The goal is a volume per atom of 49.371 Å³, within 0.100 Å³, for CsI (CsCl type). The setting to adjust is the biaxial strain in the (110) plane, and each run uses PBE in VASP. Runs can only be set up at the following settings: -3.6, -2.4, -1.2 and 0 %.

The first run, at 0 %, gives 50.926 Å³.

So far the result is too high, and it is known that stretching a crystal usually gives it more volume. The search therefore continues with −2.4 % and obtains 49.405 Å³. Since this is within the tolerance, no further runs are needed. In total the search took two runs.